### Screening crystals that contain zinc for a set effective electron mass

Here we ask which of 10 crystals that contain zinc comes within 0.01 mₑ of an effective electron mass of 0.37 mₑ. Calculations with WC in FLEUR MaX-R8.1 are run for one candidate after another. All calculations start from crystal structures relaxed with PBEsol. For each candidate, the band gap is already known from earlier calculations. The values are collected in the following table.

```
candidate,structure,band gap (eV)
HfZnO3,R32,3.3
MgZnGa4O8,F-43m,2.8
MgZn2SeS2,P3m1,1.7
ZnS,wurtzite,2.1
K2MgZnF6,Fm-3m,5.6
ZnCdGe2O6,R3,1.9
ZnO,wurtzite,0.7
ZnIn4CdO8,F-43m,1.1
ZrZnAl2N4,Pm,2.4
Mg3ZnO4,Pm-3m,2.2
```

Earlier results for crystals that contain zinc show that those with a larger band gap mostly have a larger effective electron mass as well. We use this to guide the choice among the candidates. Our first calculation is for MgZnGa4O8, with a result of 0.26 mₑ. Too low. The next candidate should have a larger band gap, so we pick HfZnO3, with 3.3 eV, and get 0.36 mₑ. That makes this crystal the one we wanted, and the search is done.